At what strain along [11-20] under uniaxial stress does the volume per atom of Ti2InC (P6_3/mmc) reach 15.065 Å³, within 0.009 Å³? We answer this with calculations using PET-MAD-S 1.6 in UPET. Only the following settings are available for runs: 0, +0.75, +1.5 and +2.25 %.

A first calculation at 0 % yields 15.009 Å³. Here stretching a crystal usually gives it more volume. With the value so far too low, that places the next run at +0.75 %, and the result there is 15.071 Å³. That is within the tolerance, and the search is complete.